What biaxial strain in the (001) plane puts the in-plane stress of ZrBr4 (P2/c) at -0.7 GPa? Within 0.1 GPa is good enough. We try settings one by one with rev-vdW-DF2 in Quantum ESPRESSO. Runs are possible at -3, -1.5, +1.5 and +3 %. That's the full list.

The first run is at +1.5 %, and it gives 0.3 GPa. Right now we are too high. Here is the physics: more stretching needs more tensile stress. That points to -1.5 %. The result is -0.4 GPa. The straight line through the last two results reaches the target near -2.8 %. So next is -3 %, the closest we have. That gives -0.8 GPa. This one is within the tolerance. So we are finished. It took three runs.